Among 13 crystals of space group P2/m, we want one whose formation energy comes to −1.924 eV/atom, within 0.080 eV/atom. Calculations run one candidate at a time with PBEsol in VASP. Earlier calculations give the mean nearest-neighbour distance of each candidate, listed below.

| candidate | mean nearest-neighbour distance (Å) |
|---|---|
| Zr2TiN3 | 2.191 |
| Y6ScGaN8 | 2.337 |
| Pb6Te5Se | 3.161 |
| Au3PdSb | 2.705 |
| SiGeSn2O8 | 1.883 |
| FeCo3 | 2.439 |
| In2Ag9Bi | 2.906 |
| LiAgF | 2.100 |
| Ni7Pd | 2.445 |
| TaFeSe2O2 | 2.166 |
| NiSbSe4 | 2.491 |
| HfCrCuSe4 | 2.533 |
| TiRu3O8 | 1.943 |

To pick the next candidate, it helps that in earlier results for crystals of space group P2/m, those with a larger mean nearest-neighbour distance mostly had a higher formation energy.

1. The search begins with FeCo3. Its formation energy is 0.034 eV/atom.
2. Being too high, this points towards a smaller mean nearest-neighbour distance. The candidate SiGeSn2O8, with a mean nearest-neighbour distance of 1.883 Å, gives −1.948 eV/atom.

So this is the one, and no further candidates need checking.